Share of Zn replaced by In as a route to a target lattice parameter a in Zn4SeS3 (Pm)

To find the share of Zn replaced by In that brings the lattice parameter a of Zn4SeS3 (Pm) to 6.6644 Å within 0.0200 Å, runs with PET-OMat-S+D3(BJ) in UPET 0.3.1 are made at several settings. Runs could be performed at 0, 6.25, 12.5 and 25 % and at no other settings.

A first calculation at 12.5 % gives 6.4730 Å. Too low as it stands, the result leaves the direction open, so the next run is placed at 25 %. It gives 6.6755 Å. The result falls within the tolerance, which concluded the search.